## The substitution energy of gallium-doped crystals and the search for a target value

Among 9 gallium-doped crystals, we looked for a substitution energy of 0.387 eV, within 0.050 eV. The substitution energy was computed with SevenNet-0 in SevenNet for one candidate at a time. Earlier calculations give the change in volume per atom of every candidate. These values are listed below.

| candidate | crystal structure | defect | change in volume (%) |
|---|---|---|---|
| FeNi3 | I4/mmm | Ga-doped, cell of 32 atoms | 0.4 |
| CaCu2O3 | Pmmn | Ga-doped, cell of 48 atoms | 0.0 |
| ZnInAsSe | R3m | Ga-doped, cell of 28 atoms | 0.5 |
| SiGe | zinc blende | Ga-doped, cell of 32 atoms | 0.4 |
| B13C2 | R-3m | Ga-doped, cell of 60 atoms | 2.2 |
| Si2GeN4 | Pm | Ga-doped, cell of 28 atoms | 0.9 |
| TaSn2 | I4/mcm | Ga-doped, cell of 24 atoms | -1.2 |
| Zn2SiO4 | I-42d | Ga-doped, cell of 28 atoms | 0.2 |
| In2SbAs | R3m | Ga-doped, cell of 28 atoms | -1.5 |

The choice of candidates followed a trend from earlier results for gallium-doped crystals. In these, the change in volume per atom and the substitution energy mostly rise together.

Ga-doped SiGe was calculated first. It gives -0.050 eV. The result falls short of the target. Ga-doped Si2GeN4, with its larger change in volume per atom of 0.9 %, gives 0.605 eV. The linear estimate for the change in volume per atom is 0.7 %. Among those left, Ga-doped ZnInAsSe is closest, at 0.5 %. Its value is 0.383 eV. Its value matches 0.387 eV within the tolerance, so this crystal is the one we looked for.